Finding the thickness of a film with (11-20) faces that gives Zn4SeS3 (P3m1) a chosen band gap

For Zn4SeS3 (P3m1) we are looking for the thickness of a film with (11-20) faces that gives a band gap of 2.32 eV, with a tolerance of 0.03 eV. The calculations use LDA in GPAW 26.7.0. The settings we can run are 3.8, 5.7, 7.6 and 9.5 Å, and those are the only ones available to us.

The first run is at 5.7 Å, and it gives 2.60 eV. The result is too high, and we need a second point to know which way to move. At 3.8 Å we get 2.98 eV. The last step took us further from the target, so we switch sides and run at 7.6 Å. The result is 2.51 eV. Closer, but not there yet. Going further, to 9.5 Å, gives 2.31 eV. This is close enough to 2.32 eV, and we can stop after four runs.